I looked for a crystal among 12 crystals that contain iron with a mean nearest-neighbour distance of 2.759 Å within 0.020 Å, calculating one candidate at a time with r2SCAN in VASP. The mean atomic mass of each candidate is already known and is listed below.

| candidate | structure | mean atomic mass (u) |
|---|---|---|
| FeS | rock salt | 43.95 |
| La2FeBiO6 | R-3 | 63.86 |
| La2ScFeO6 | R-3 | 47.46 |
| FeNi6Sn | P4/mmm | 65.84 |
| Fe2PtPb | F-43m | 128.49 |
| FeCo3Ni4B4 | Amm2 | 42.55 |
| Hf2FeNiO6 | R3 | 56.75 |
| MnFe3Co2 | P-3m1 | 56.72 |
| Ba2NbFeO6 | Fm-3m | 51.94 |
| FeCu3Se2S2 | Cmm2 | 58.57 |
| MnFeH2O4 | Pmc2_1 | 22.10 |
| FeNiPdPt | P2/m | 104.01 |

Among crystals that contain iron, a higher mean atomic mass has mostly gone with a larger mean nearest-neighbour distance in earlier results. That guided the choice here. MnFeH2O4 comes first. The calculation gives 1.396 Å. That is too low, so the next candidate has a higher mean atomic mass: FeNiPdPt, at 104.01 u. It gives 2.619 Å. The result is below the target, so I took Fe2PtPb, with a higher mean atomic mass of 128.49 u. It gives 2.750 Å. That meets the target of 2.759 Å, and the search stops after three runs.